## Tuning the density of TaNi2 (I4/mmm) by pressure

This section finds the pressure at which the density of TaNi2 (I4/mmm) comes to 13.124 g/cm³, within 0.030 g/cm³, using calculations with PET-OMAD-S in UPET 0.3.1. Calculations are available only at 0, 3, 6 and 9 GPa.

A first run at 0 GPa yields 12.932 g/cm³.
So far the value is too low. It is known that pressure raises the density, and this points to 3 GPa as the next setting. The calculation there gives 13.110 g/cm³.
That is close enough to the target of 13.124 g/cm³, and the search stops here.